The search covers 9 crystals of space group Cc, looking for a refractive index of 1.89 with a tolerance of 0.02. Each candidate is calculated separately with r2SCAN in the unnamed plane-wave code. The following table collects the minimum direct gap of each candidate from earlier calculations.

```
candidate	minimum direct gap (eV)
MgCd2Se3	1.7
Ca2MgTe3	3.3
Ca2MgSe3	3.6
TiGeN2O	3.1
Ga2S3	2.3
Ga2TeSeS	2.4
Ca2MgS3	4.1
Ge2SiN4	3.3
BeCd2Se3	1.8
```

Earlier results for crystals of space group Cc show that those with a larger minimum direct gap mostly have a lower refractive index, and this guides the choice of candidates.

Ca2MgTe3 comes first and gives 2.06. With the result above the target, the search moves to a larger minimum direct gap and takes Ca2MgS3 (4.1 eV), which gives 1.89. After two runs, Ca2MgS3 gives 1.89 and meets the target.